Our question: at what biaxial strain in the (001) plane does the volume per atom of Mg3BN3 (P4/mmm) reach 10.718 Å³, within 0.030 Å³? We answer it with HSE06 calculations in VASP 6.6.1. Runs are possible at -2, -1, 0, +1 and +2 %, and at no other setting.

Run one, at 0 %, gives 10.624 Å³.

We are too low at the moment. Recall that stretching a crystal usually gives it more volume. This points us to +2 %, which gives 10.975 Å³.

A linear estimate from the last two runs puts the target near +0.5 %. We take the closest setting we have, +1 %. The result is 10.799 Å³.

The search ends without a match. Settings 0 % and +1 % are neighbours, and the target of 10.718 Å³ falls between their results. Neither result is close enough. The nearer one is +1 %, at 10.799 Å³. Drawing a straight line between them, we would expect the target at about +0.5 %.